The question is at which share of Al replaced by Ga the band gap of AlAs (zinc blende) reaches 0.199 eV. A tolerance of 0.070 eV is allowed. Calculations with PBE in the unnamed plane-wave code answer it. The available settings are 0, 25, 50, 75 and 100 %. No others can be used.

A run at 75 % comes first. It returns 0.541 eV. Too high. A single run cannot show the direction. The next run is at 25 %. It yields 1.034 eV.

The last step went the wrong way. So the next run is at 100 %, on the other side. It gives 0.163 eV. This is within the tolerance. The search ends.